Finding the biaxial strain in the (0001) plane that gives Hf2TiTe2Se4 (P3m1) the desired volume per atom

This section follows a search for the biaxial strain in the (0001) plane that brings the volume per atom of Hf2TiTe2Se4 (P3m1) to 24.50 Å³, with a tolerance of 0.04 Å³, based on PBE+D3(BJ) runs in GPAW 26.7.0. Runs are available at 0, +0.8, +1.6 and +2.4 % and at no other settings, which means the setting in question can only be one of these.

The first run, at +0.8 %, gives 24.82 Å³. It is known that stretching a crystal usually gives it more volume. With the current value too high, this pointed the search toward 0 %, and the run there gave 24.52 Å³. This lies within the tolerance, so the search ends here after two runs.